Among 11 crystals with the rock-salt structure, a lattice parameter a of 4.343 Å (tolerance 0.080 Å) is sought. Each candidate is calculated in turn with rev-vdW-DF2 using VASP. The following table gives the known mean atomic mass of every candidate.

| candidate | mean atomic mass (u) |
|---|---|
| CO | 14 |
| SnS | 75 |
| BN | 12 |
| GeS | 52 |
| ZnO | 41 |
| ZrC | 52 |
| GaTe | 99 |
| CdTe | 120 |
| ZnS | 49 |
| TiN | 31 |
| SnO | 67 |

Trend from earlier results, limited to crystals with the rock-salt structure: higher mean atomic mass, mostly larger lattice parameter a. Candidates are picked accordingly. The search starts with SnS, which gives 5.811 Å. To bring the value down, CO is taken next, with a lower mean atomic mass of 14 u. It gives 3.965 Å. From the last two points, a linear estimate points to a mean atomic mass of roughly 26 u. TiN, with 31 u, is the nearest candidate left. Its result is 4.230 Å. A straight line through the last two results puts the target at a mean atomic mass of about 38 u. Of the remaining candidates, ZnO comes nearest, with 41 u. It gives 4.307 Å. It matches the target of 4.343 Å. Search complete after four runs.